The question here is which biaxial strain in the (001) plane brings the c-axis product of resistivity and mean free path of TiCu (P4/nmm) to 15.7 ×10⁻¹⁶ Ω m² within 0.2 ×10⁻¹⁶ Ω m², and we address it with PBEsol in the unnamed plane-wave code. Only the settings 0, +1, +2 and +3 % were available for the calculations, and any answer must be drawn from them.

We begin at +3 %, which yields 17.4 ×10⁻¹⁶ Ω m². With the first run at a limit of the range and its value too high, the search could move in one direction only. It turned next to +1 %, and the result was 14.2 ×10⁻¹⁶ Ω m².

A linear estimate from the last two runs points to about +1.9 %, so we run at +2 %, the closest available setting, and obtain 15.8 ×10⁻¹⁶ Ω m². This meets the target of 15.7 ×10⁻¹⁶ Ω m² within the tolerance, and the search stops.